### Screening crystals of two elements for refractive index

The search looks among 11 crystals of two elements for one with a refractive index of 1.738, within 0.040. Candidates are calculated one by one with r2SCAN+D3(BJ)-ATM in the unnamed plane-wave code.

The following values of minimum direct gap come from earlier calculations on the candidates.

| candidate | structure | minimum direct gap (eV) |
|---|---|---|
| MgTe | wurtzite | 3.24 |
| MgCl2 | R-3m | 6.45 |
| KF | rock salt | 6.99 |
| ZnCl2 | R-3m | 5.10 |
| GaN | wurtzite | 2.39 |
| AlP | zinc blende | 4.00 |
| GeO2 | rutile | 2.58 |
| MoS2 | P6_3/mmc | 1.74 |
| MgS | P6_3mc | 4.21 |
| LiO | P6_3/mmc | 2.86 |
| AlCl3 | C2/m | 5.94 |

Among crystals of two elements, a larger minimum direct gap has mostly gone with a lower refractive index in earlier results. The search uses this to pick the next candidate. For MgTe, the first candidate, the refractive index comes out as 2.227. The target lies below this value, so ZnCl2, at a larger minimum direct gap of 5.10 eV, is calculated next: 1.829. By a straight line through the two latest results, the target lies near a minimum direct gap of 5.53 eV. The nearest remaining candidate is AlCl3, with 5.94 eV, which gives 1.718. The crystal matches the target of 1.738. The search ends after three runs.